Search among crystals of space group Pmm2 that contain tin for a set lattice parameter a

Using tblite with GFN1-xTB, we calculate the lattice parameter a of 10 crystals of space group Pmm2 that contain tin one by one until one comes to 4.10 Å, within 0.01 Å.

We start from the mean atomic mass of each candidate, already available and shown below.

| candidate | mean atomic mass (u) |
|---|---|
| Ge11Sn5 | 87 |
| Ge7Sn | 78 |
| Si5Ge6Sn | 58 |
| Si2Ge3Sn3 | 79 |
| Si7Sn | 39 |
| SiSn | 73 |
| Ge5Sn3 | 90 |
| Ge5Sn7 | 100 |
| Si2GeSn | 62 |
| Si3GeSnC3 | 39 |

Candidates are chosen using a trend seen in earlier results for crystals of space group Pmm2 that contain tin. Those with a higher mean atomic mass mostly show a larger lattice parameter a.

Starting with Si7Sn, we obtain 4.01 Å. The result falls short of the target. We move to a higher mean atomic mass and take Si5Ge6Sn (58 u), which yields 4.07 Å. From the last two results, a linear estimate points to a mean atomic mass of roughly 67 u. Among those left, Si2GeSn is closest with 62 u. It returns 4.10 Å. That meets the target of 4.10 Å within the tolerance. The search ends here, after three runs.